### Solution: picking one of the crystals that contain hafnium with a set electronic permittivity

Using PBEsol in Quantum ESPRESSO, candidates among 14 crystals that contain hafnium are calculated one by one until one has an electronic permittivity within 0.200 of 4.602. From earlier calculations, the candidates have the band gaps shown in the table.

```
candidate,structure,band gap (eV)
SrHfO3,Imma,4.0
HfSnO4,P2_1/c,2.6
SrHfO3,cubic perovskite,3.7
HfSi3C4,Amm2,0.9
HfSi4GeN8,I-4,2.5
Ba2HfTiO6,Fm-3m,2.5
HfTi3O8,Cmmm,2.0
ZrHfO4,I4_1/a,4.3
HfNF,half-Heusler,4.0
HfO2,P4_2/nmc,4.6
HfZnN2,R-3m,1.6
Zr3HfO8,P-42m,4.1
Hf2TiSiO8,Cmm2,2.2
HfGe5N8,I-4,1.4
```

Among crystals that contain hafnium, a larger band gap has mostly gone with a lower electronic permittivity in earlier results, so the search uses this as a guide. The search begins with SrHfO3 (Imma), which gives 4.365. The result lies below the target, so SrHfO3 (cubic perovskite), whose band gap is smaller at 3.7 eV, is tried. It gives 4.361. The rule of thumb fails for SrHfO3 (cubic perovskite), whose result moved away from the target. Since band gap does not settle it alone, the search goes on. To bring the value up, HfSnO4 is taken next, since its band gap is smaller (2.6 eV). The result is 4.612. Here the crystal meets the target of 4.602, and no further candidates need checking.